The question was which of 12 crystals of space group Im-3m has a transverse speed of sound of 4.6 km/s, to within 0.1 km/s. I calculated the transverse speed of sound for one candidate at a time with PBEsol in the unnamed plane-wave code. The table below gives the mean nearest-neighbour distance for each candidate, taken from earlier calculations.

```
candidate  mean nearest-neighbour distance (Å)
Cs4Br3Cl                                3.6404
Y3ScCu4                                 2.9220
Al4RhRu3                                2.5757
Al4Ni3Ru                                2.5071
Rb4Br3Cl                                3.4913
Ti3Mo5                                  2.7047
K4Br3Cl                                 3.3684
Al4NiRu3                                2.5551
K4I3Cl                                  3.5802
LiMg4B3N6                               1.6660
TaW7                                    2.7423
V3W5                                    2.6663
```

Within crystals of space group Im-3m, earlier results point to a lower transverse speed of sound for those with a larger mean nearest-neighbour distance in most cases, so I used that as a guide.

K4I3Cl was calculated first and gave a transverse speed of sound of 1.5 km/s. Being below the target, this pointed towards a smaller mean nearest-neighbour distance, so I took LiMg4B3N6 next, with a mean nearest-neighbour distance of 1.6660 Å, and got 4.6 km/s. So the answer is LiMg4B3N6, at 4.6 km/s, found in two runs.